# Finding the strain along [100] under uniaxial stress that gives ZrTiCN (P4/mmm) a chosen Fermi velocity

Sought: the strain along [100] under uniaxial stress at which ZrTiCN (P4/mmm) has a Fermi velocity of 6.21 ×10⁵ m/s, within 0.01 ×10⁵ m/s. Calculations with PBEsol in Quantum ESPRESSO 7.5. Calculations can be run at -1.5, 0, +1.5 and +3 % and at no other settings.

At 0 % the value is 6.23 ×10⁵ m/s. Too high, direction unknown from one run. Second run at +3 % gives 6.17 ×10⁵ m/s. By a straight line through the last two runs, the target lies at about +1.0 %. Run at +1.5 %, the nearest available: 6.21 ×10⁵ m/s. That matches 6.21 ×10⁵ m/s within tolerance, and the search stops here, after three runs.